Which of the films that contain palladium reaches the target maximum atomic spin moment

We ask which of 13 films that contain palladium has a maximum atomic spin moment of 4.073 μB, within 0.100 μB, and calculate the maximum atomic spin moment one candidate at a time with PBEsol in VASP 6.6.1.

Earlier calculations give the density of states near the Fermi level of each candidate, as the table lists.

```
candidate           crystal structure                     film  DOS within 0.2 eV of the Fermi level (states/eV per atom)
Ni4Pd2Pt3(001)                      –  12 Å, Pd at the surface                                                        1.6
Ni2Pd(100)                       Immm                    5.2 Å                                                        2.0
Co3Pd2(0001)                        –  10 Å, Pd at the surface                                                        1.1
Co3PdPt2(110)                       –  11 Å, Pd at the surface                                                        1.3
FePd3(111)                 Cu3Au type                    6.6 Å                                                        0.9
Mn2FeCoPd2Si2(110)                  –   8 Å, Co at the surface                                                        0.6
Ni2CuPd(001)                        –   9 Å, Cu at the surface                                                        1.5
Mn2AgPdAs2(001)                 P-4m2                   13.0 Å                                                        0.4
Co3Pd2Pt(11-20)                     –   8 Å, Pt at the surface                                                        1.3
Co2Pd4Si3(010)                   Amm2                   15.5 Å                                                        0.6
CoNiPd(110)                      I4mm                    7.3 Å                                                        1.2
Co4NiPd2(100)                       –  10 Å, Ni at the surface                                                        1.2
CoNi2Pd2(110)                    I4mm                    3.7 Å                                                        1.5
```

Earlier results for films that contain palladium show that those with a higher density of states near the Fermi level mostly have a smaller maximum atomic spin moment. This guides the choice of candidates.

Mn2FeCoPd2Si2(110) comes first and gives 3.770 μB.

The result falls short of the target. We therefore pick Mn2AgPdAs2(001), whose density of states near the Fermi level is lower at 0.4 states/eV per atom, and obtain 4.022 μB.

This crystal is the one the search looks for, so it ends here.